Search for a target formation energy among crystals of four elements

The formation energy of 10 crystals of four elements is calculated one candidate after another with MACE-MPA-0 in MACE, until one is within 0.10 eV/atom of −3.60 eV/atom. Values of the mean nearest-neighbour distance from earlier calculations are available for the candidates and are summarised below.

| candidate | structure | mean nearest-neighbour distance (Å) |
|---|---|---|
| Al8CoNi4Rh | P2/m | 2.44 |
| ZrPtAs2Cl2 | P2/m | 2.52 |
| La2TiFeSe6 | Fm-3m | 2.59 |
| Zn2Cd2HgS5 | R3m | 2.46 |
| LaNdZr2O7 | Imma | 2.18 |
| InCd2SbO2 | I4/mmm | 2.38 |
| WMoSi2Ge2 | P4/mmm | 2.64 |
| NbWSi2Ge2 | Amm2 | 2.66 |
| Nb3Pd4WSi4 | Pm | 2.48 |
| YScAl2O6 | P3m1 | 2.04 |

For crystals of four elements, earlier results indicate that the formation energy is mostly higher when the mean nearest-neighbour distance is larger. This rule guided the next choice. Starting with La2TiFeSe6, the calculated formation energy is −1.11 eV/atom. Too high a value calls for a smaller mean nearest-neighbour distance. The next candidate, LaNdZr2O7 with 2.18 Å, gives −3.61 eV/atom. The search ends here, as this crystal fits the target. In total, two runs were made.